Which of the 15 crystals of four elements reaches a formation energy of −3.28 eV/atom, within 0.10 eV/atom? We answer this by calculating candidates one at a time with MACE-MPA-0 in MACE.

The table below lists the mean nearest-neighbour distance of each candidate, taken from earlier calculations.

```
candidate,mean nearest-neighbour distance (Å)
YAlSi2O7 (C2),1.7131
MgCdSeS (R3m),2.5631
Ge2SnTe2Se (Imm2),2.8269
KScHf2O6 (Pmm2),2.0790
CdHg3Te2S2 (Cmm2),2.6801
In4SbAsN2 (Pmm2),2.3615
Al3Ga2InP6 (P31m),2.3989
Ni2PtIrSi4 (Pm),2.3459
NbV2B2C (P-3m1),2.1597
HfGaNi2As (I4mm),2.4519
Sr3TiSnO7 (I4mm),2.1445
ZrHf2CN2 (I4/mmm),2.2618
Sc2Ga3InN6 (Pm),2.1471
Lu2YScO6 (R32),2.0986
Cu2PdPtO4 (P2/m),1.9836
```

Within crystals of four elements, earlier results link a larger mean nearest-neighbour distance to a higher formation energy in most cases. This relation shapes the choice of candidates.

A first run for Sc2Ga3InN6 yields −0.59 eV/atom. The result is above the target, which points to a crystal with a smaller mean nearest-neighbour distance. Next is YAlSi2O7 (1.7131 Å), giving −3.19 eV/atom. The result lies close enough to −3.28 eV/atom, which makes this crystal the one we wanted. The search ended after two runs.